Finding the right biaxial strain in the (001) plane for a target in-plane stress of Al2Ag2SeS3 (C2)

We want to find the biaxial strain in the (001) plane at which Al2Ag2SeS3 (C2) has an in-plane stress of -1.963 GPa, to within 0.200 GPa. The calculations use MACE-MPA-0 in MACE 0.3.16. Calculations can be done at -3, -1.5, +1.5 and +3 % and at no other settings.

Our first calculation is at +1.5 %, and it gives 0.969 GPa. So far the result is too high. We know that more stretching needs more tensile stress. That points us to -3 %, and this run gives -2.053 GPa. With -2.053 GPa at -3 %, we have reached the target of -1.963 GPa after two runs.